Among 15 crystals that contain lithium, one with an elastic constant C44 of 29 GPa to within 3 GPa was sought. Candidates were calculated one at a time with PBEsol in the unnamed code. Earlier calculations provide the mean nearest-neighbour distance of each candidate, as given in the table below.

| candidate | structure | mean nearest-neighbour distance (Å) |
|---|---|---|
| LiAlCd2Se4 | I-42m | 2.475 |
| Li2TaNbO6 | R3 | 1.928 |
| Li5Zr2 | R-3m | 2.707 |
| LiScO2 | P4_12_12 | 1.957 |
| LiAgB2Se4 | I-4 | 2.194 |
| LiScNCl | R3m | 2.278 |
| LiIn2Ge | Heusler | 3.029 |
| Li2CdSiTe4 | I-42m | 2.603 |
| Li2HgPbTe4 | I-42m | 2.728 |
| BaLi5 | P6/mmm | 3.144 |
| Li3Bi | Fm-3m | 2.880 |
| LiTaCu2S4 | P-42m | 2.331 |
| Li2WPbO6 | P4/m | 2.017 |
| Li3Au | Fm-3m | 2.693 |
| LiFe3 | Cu3Au type | 2.465 |

In earlier results for crystals that contain lithium, a larger mean nearest-neighbour distance usually came with a lower elastic constant C44. Candidates were selected with this in mind.

For LiIn2Ge, the first candidate, the result is 10 GPa. Since the value is below the target, the next choice is Li2HgPbTe4, whose mean nearest-neighbour distance is smaller at 2.728 Å. The result is 6 GPa. With Li2HgPbTe4, the result departs from the target instead of approaching it, so the mean nearest-neighbour distance cannot be the only factor. Since the value falls short, a candidate with a smaller mean nearest-neighbour distance comes next. That is LiFe3 (2.465 Å), which gives 120 GPa. A linear estimate from the last two results places the target near a mean nearest-neighbour distance of 2.675 Å, so Li3Au, at 2.693 Å the closest among those left, is calculated next. It yields 28 GPa. Hence this crystal is the one being looked for, and no further candidates need to be examined.